## Adjusting share of Sb replaced by As to reach a target lattice parameter b in GaInSb2 (R3m)

A series of LDA calculations in CP2K was undertaken to establish the share of Sb replaced by As at which the lattice parameter b of GaInSb2 (R3m) lies within 0.020 Å of 4.386 Å. It should be noted that results can be obtained only at 0, 16.7, 66.7, 83.3 and 100 %.

The initial run was made at 100 % and produced 4.124 Å.

The starting setting was the most extreme one available. Its value fell short of the target. Settings on the far side do not exist, so the search moved the other way. With 66.7 %, the value is 4.227 Å.

A linear estimate from the last two results places the target at about 15 %. The run was made at 16.7 %, the closest setting available, and yielded 4.379 Å.

This lies within the tolerance of the target, and the search is concluded after three runs.